Which of 9 crystals of space group P-6m2 has a mean nearest-neighbour distance of 2.73 Å, within 0.02 Å? The mean nearest-neighbour distance is calculated with PET-OMat-S in UPET, one candidate at a time. The mean atomic mass of the candidates, known in advance, is listed below.

| candidate | mean atomic mass (u) |
|---|---|
| AlCu3 | 54 |
| InPd4Bi | 125 |
| Ti4AlInC2 | 45 |
| W2MoC3 | 83 |
| MgMn6Ge3Sn3 | 71 |
| Cr2AsP | 52 |
| V3Fe3Sn2 | 70 |
| ZrHfInC | 99 |
| AgAu4Sb | 170 |

Earlier results for crystals of space group P-6m2 show that those with a higher mean atomic mass mostly have a larger mean nearest-neighbour distance. This guides the choice among the candidates.

1. First comes ZrHfInC. Its mean nearest-neighbour distance is 2.51 Å.
2. This is too low, so the next candidate has a higher mean atomic mass: InPd4Bi, at 125 u. It gives 2.73 Å.

The result lies within the tolerance, so this crystal is the one sought. The search took two runs.